We want the pressure at which the minimum direct gap of WMoSe3S (P2_1/m) reaches 1.57 eV, within 0.01 eV, and we find it with G0W0@PBE calculations in VASP 6.6.1. The structures we start from come out of an earlier relaxation with r2SCAN+D3(BJ), not with the method used here. We can only run calculations at 0, 0.5, 1 and 1.5 GPa, so those are the settings we have to work with.

The first run, at 1 GPa, gives 1.59 eV. We're above the target, but with a single run we can't tell which direction helps. So we run at 0 GPa and get 1.66 eV.

We take a linear estimate through the last two runs: about 1.29 GPa. The nearest available setting, 1.5 GPa, gives 1.57 eV. This one lands close enough to 1.57 eV, inside the tolerance, and the search ends.